Which of the 15 crystals of space group P-3m1 that contain phosphorus reaches an elastic constant C11 of 86 GPa, within 5 GPa? The candidates are calculated in turn with PET-MAD-S 1.6, using UPET 0.3.1. The following table gives the formation energy of the candidates, as obtained in earlier calculations.

```
candidate,formation energy (eV/atom)
CaPb2P2,-0.6210
AlIn2AsP2,-0.1802
P3Se2S,0.4401
SnP,-0.0064
Cd3P2,-0.0581
Be2PbP2,-0.2004
LiLaCu2P2,-0.9072
AlIn2SbP2,-0.1399
Ag3Bi2PSe6,-0.1733
ScTaP2,-1.1758
Li2LaYCu4P4,-0.9092
GaIn2AsP2,-0.0650
V3WP4,-0.7740
BaCaGa4P4,-0.7831
BaSrMg4P4,-1.1517
```

The choice is guided by earlier results for crystals of space group P-3m1 that contain phosphorus, which show that those with a higher formation energy mostly have a lower elastic constant C11. We begin with AlIn2SbP2, which gives 117 GPa. Since the value lies above the target, SnP follows, with its higher formation energy of -0.0064 eV/atom. It yields 65 GPa. A straight line through the last two results puts the target at a formation energy of about -0.0603 eV/atom. Of the remaining candidates, Cd3P2 comes nearest (-0.0581 eV/atom), and it gives 84 GPa. With this value the target of 86 GPa is met within the tolerance, and this crystal is taken as the one sought.